# Searching crystals of space group C2 for a wanted mean nearest-neighbour distance

Of 13 crystals of space group C2, I want the one whose mean nearest-neighbour distance is 2.33 Å, within 0.04 Å. Calculations with HSE06 in VASP are done for one candidate at a time. The following table gives the known mean atomic mass for every candidate.

\begin{tabular}{lr}
\hline
candidate & mean atomic mass (u) \\
\hline
AlGa3Ag4Te8 & 105.53 \\
Zr2HfTiS4O4 & 50.09 \\
Zr2HfTiS2O6 & 47.41 \\
Cu2HgSnTe4 & 119.60 \\
Si3Sn3N8 & 39.46 \\
MgZn3C4N8 & 23.78 \\
BeAg2SiS4 & 47.63 \\
AlGa3Ag4Se8 & 81.21 \\
AlGa3Ag4S8 & 57.76 \\
Al3GaIn6P10 & 57.47 \\
Cd2CuAg3I8 & 116.23 \\
CaCu2GeSe2S2 & 57.73 \\
Cd2Si2SbAs3 & 78.44 \\
\hline
\end{tabular}

For crystals of space group C2, earlier results suggest that a higher mean atomic mass mostly goes with a larger mean nearest-neighbour distance, and the choice of candidates follows this. First candidate: Cu2HgSnTe4, with a mean nearest-neighbour distance of 2.65 Å. That is too high, so the next candidate should have a lower mean atomic mass: AlGa3Ag4Te8, with 105.53 u. It gives 2.68 Å. The result for AlGa3Ag4Te8 goes against the guide, so mean atomic mass cannot be the only factor. The search continues from here. Since the value is too high, a lower mean atomic mass is needed. Cd2Si2SbAs3 has 78.44 u and gives 2.46 Å. A straight line through the last two results puts the target at a mean atomic mass of about 62.43 u. Of those left, AlGa3Ag4S8 comes nearest (57.76 u). It gives 2.35 Å. So this is the crystal that fits the target of 2.33 Å. The search ends after four runs.